The question is at which pressure the density of HgSe (zinc blende) reaches 8.17 g/cm³, within 0.10 g/cm³. I answered it with PBE calculations in the unnamed code. The choice is limited to -2, -1, 0, 0.9, 2.1, 4.5, 9, 15, 22.5 and 30 GPa, so any answer has to be one of those.

The first run, at -1 GPa, gives 7.38 g/cm³. At this point the result is too low. The physics helps here: pressure raises the density. So 4.5 GPa is the sensible next step, and it returns 8.24 g/cm³. That meets the target within the tolerance, and the search ends here.